At what biaxial strain in the (001) plane does the strain normal to the plane of ZrNb2Pb3O9 (P4/mmm) reach -1.2 %, within 0.1 %? This is determined by calculations with r2SCAN in VASP. Only the settings -2, -1, +1 and +2 % are available for runs.

At +1 %, the first calculation yields -0.6 %.

The value obtained is too high. Physically, a crystal that is stretched in a plane usually gets thinner across it. The search accordingly proceeds to +2 %, with a result of -1.2 %.

The target is -1.2 %, and this result falls within the tolerance. The search ends after two runs.